We looked for a crystal among 9 crystals of space group Pm that contain platinum whose bulk modulus is 191.58 GPa, with a tolerance of 1.00 GPa. Each candidate was calculated in turn with MACE-MPA-0 in MACE.

The table below lists the volume per atom of each candidate, taken from earlier calculations.

| candidate | volume per atom (Å³) |
|---|---|
| Fe3Co2Ni6Pt | 11.670 |
| Ni6PtRuSi8 | 12.768 |
| Ni3PtSi2Ge2 | 13.713 |
| NiPtRu2Ge4 | 15.286 |
| Ni2PdPtSi2Ge2 | 14.350 |
| TiNiPdPtSi4 | 14.488 |
| Ti4Ni3PtSi4 | 13.728 |
| VPdPt2Si2Ge2 | 15.572 |
| Pd3PtSiGe3 | 16.125 |

Earlier results for crystals of space group Pm that contain platinum show that those with a larger volume per atom mostly have a lower bulk modulus. We used this to guide which candidate to try.

First we calculated NiPtRu2Ge4: 132.51 GPa. The value is below the target, so we picked Fe3Co2Ni6Pt, which has a smaller volume per atom (11.670 Å³). Its result is 191.92 GPa. Since this is within the tolerance of the target, we can stop here.